Screening crystals that contain chlorine for a target band gap

Among 12 crystals that contain chlorine, a crystal with a band gap of 1.192 eV, within 0.200 eV, is sought. The candidates are calculated individually with PBE in GPAW. Earlier calculations provide the formation energy for every candidate, as given in the following table.

```
candidate     structure  formation energy (eV/atom)
Li2CuBr2Cl         P3m1                       −1.17
Cs2Li2BrCl3       P-4m2                       −1.89
Ag2SnCl6         P4/mnc                       −0.74
Cu2ICl             R-3m                       −0.10
LaCuNCl             R3m                       −1.10
Cs2CdPbCl6       P4/mmm                       −1.55
Cs2SnI4Cl2       I4/mmm                       −1.23
Cs2Zn2Br3Cl3      P-6m2                       −1.44
Cs3Br2Cl          P-6m2                       −1.90
NaZnHCl2           Pmmm                       −0.94
K2OsBrCl5          I4mm                       −1.17
CsBa2PCl2         P-6m2                       −1.72
```

Previous calculations on crystals that contain chlorine show that a smaller band gap is mostly found together with a higher formation energy. The next candidate is chosen with this in mind.

Cs2Li2BrCl3 is calculated first. Its band gap is 4.580 eV.

The result is too high, so a crystal with a higher formation energy is taken next: Ag2SnCl6, with a formation energy of −0.74 eV/atom. It gives 1.234 eV.

Since the value is sufficiently close to the target of 1.192 eV, this is the crystal that was being looked for. The search required two runs.